We ask at which pressure the static permittivity of Sc2AlGaN4 (R3m) reaches 50.8, within 0.6, and answer this with calculations using PBE in VASP 6.6.1. Only the settings 0, 3, 6 and 9 GPa enter the calculations, so the answer must come from among them.

We begin at 3 GPa and obtain 46.0. The first value is too low, but the way up is not yet clear. A run at 9 GPa gives 39.7. The two most recent runs define a straight line that meets the target at about -1.6 GPa. The run at 0 GPa, the nearest available setting, gives 51.0. This meets the target of 50.8 within the tolerance, so no further runs are needed.